# Search of crystals of space group I-42d for a specified value of minimum direct gap

Calculations with PBE in CP2K are carried out on 10 crystals of space group I-42d, one at a time, to find one with a minimum direct gap of 1.2 eV, within 0.1 eV. The crystal structures used in these calculations had previously been relaxed with PBEsol. The following table lists the candidates and their known mean atomic mass.

<table>
<tr><th>candidate</th><th>mean atomic mass (u)</th></tr>
<tr><td>GaAgTe2</td><td>108.20</td></tr>
<tr><td>In2AsP</td><td>83.88</td></tr>
<tr><td>MgSiN2</td><td>20.10</td></tr>
<tr><td>GeSe2</td><td>76.86</td></tr>
<tr><td>Zn2SiO4</td><td>31.83</td></tr>
<tr><td>CdGeP2</td><td>61.75</td></tr>
<tr><td>GaInP2</td><td>61.62</td></tr>
<tr><td>LiAgF2</td><td>38.20</td></tr>
<tr><td>Zn2GeO4</td><td>38.20</td></tr>
<tr><td>GaAlP2</td><td>39.66</td></tr>
</table>

Among crystals of space group I-42d, a higher mean atomic mass has mostly been found together with a smaller minimum direct gap in earlier results, and the search is directed accordingly.

Starting with MgSiN2, the result obtained is 3.9 eV.

Since the result exceeds the target, the next candidate should have a higher mean atomic mass. In2AsP, at 83.88 u, is selected and yields 0.2 eV.

The straight line through the two latest results reaches the target at a mean atomic mass near 66.64 u. CdGeP2, whose mean atomic mass of 61.75 u is the closest among those left, gives 0.9 eV.

A straight line through the last two results places the target at a mean atomic mass of about 52.27 u. Of the remaining candidates, GaInP2 comes closest, at 61.62 u, and gives 1.2 eV.

This crystal is therefore the one sought, and the search ends after four runs.